At which biaxial strain in the (0001) plane does the in-plane stress of SiO2 (P6_422) attain 1.82 GPa, within a tolerance of 0.20 GPa? This question is addressed by PBEsol calculations in VASP 6.6.1. The set of settings at which runs were possible comprises -1.6, -0.8, +0.8 and +1.6 % and no others.

At +0.8 %, the first result is 1.14 GPa.

The current value is too low. As more stretching needs more tensile stress, the appropriate next setting is +1.6 %, for which the calculation returned 2.27 GPa.

The target of 1.82 GPa lies between the results for +0.8 % and +1.6 %, which are neighbouring settings, but neither result falls within the tolerance. The closer of the two is +1.6 %, at 2.27 GPa. Linear interpolation between them reaches the target at approximately +1.28 %.